Which of 14 crystals of space group I-42d reaches a minimum optical phonon frequency of 77.49 cm⁻¹, within 3.00 cm⁻¹? We compute candidates one by one using PET-OMat-S in UPET 0.3.1. Below, the table gives each candidate with its bulk modulus from earlier calculations.

| candidate | bulk modulus (GPa) |
|---|---|
| MgSiAs2 | 58 |
| AgPN2 | 174 |
| MgHfAs2 | 54 |
| CdSnAs2 | 42 |
| Sc2GeTe | 43 |
| NaGaSe2 | 27 |
| CuPbP2 | 63 |
| KMnO2 | 46 |
| ScCuSe2 | 58 |
| MgHgTe2 | 35 |
| InCuSe2 | 54 |
| AlGaBi2 | 35 |
| ZnGeN2 | 158 |
| In2GeTe | 34 |

For crystals of space group I-42d, earlier results link a higher bulk modulus to a higher minimum optical phonon frequency in most cases. That guides which candidate comes next.

1. We start with MgHgTe2 and get 26.75 cm⁻¹.
2. Below target, so a higher bulk modulus is next: MgSiAs2 (58 GPa) gives 76.55 cm⁻¹.

This is the crystal we want, and the search ends.